The study seeks the biaxial strain in the (10-10) plane at which BN (wurtzite) has a c-axis lattice thermal conductivity at 300 K of 539.76 W/(m K), within 10.00 W/(m K). We run PBEsol in VASP to find it. Runs are available at -2, -1, 0, +1 and +2 % and at no other setting.

Our first run uses 0 % and returns 697.98 W/(m K). The value lies above the target. With only one run, the direction is unclear, so a second run at +2 % follows and gives 537.05 W/(m K). This is within the tolerance, so the search ends. Between the runs, the value would reach exactly 539.76 W/(m K) at about +1.97 %.